**Matching a prescribed mean nearest-neighbour distance within a set of crystals that contain indium**

I want to find, among 9 crystals that contain indium, one with a mean nearest-neighbour distance of 1.9815 Å, within 0.0300 Å. I compute the candidates one after another with SevenNet-l3i5+D3(BJ) in SevenNet 0.13.0. The table lists the known mean atomic mass of each candidate.

\begin{tabular}{lrr}
\hline
candidate & structure & mean atomic mass (u) \\
\hline
NbInGe2O8 & I-4m2 & 40 \\
InCuO2 & P6\_3/mmc & 53 \\
GaInO3 & R-3 & 47 \\
Hf2In2O7 & C2/m & 64 \\
GaIn2Se2S & Cm & 82 \\
In4Se3S & Pm & 91 \\
ScInN2 & Imma & 47 \\
In3As2P & C2 & 88 \\
AlInO3 & Cm & 38 \\
\hline
\end{tabular}

I guide the choice by a trend seen in earlier results for crystals that contain indium: those with a higher mean atomic mass mostly have a larger mean nearest-neighbour distance.

1. My first calculation is for InCuO2. It gives 1.9276 Å.
2. With the result below the target, I go to a higher mean atomic mass and calculate GaIn2Se2S (82 u). It gives 2.5198 Å.
3. With the result above the target, I go to a lower mean atomic mass and calculate Hf2In2O7 (64 u). It gives 1.9970 Å.

With this crystal the target is met, and I end the search after three runs.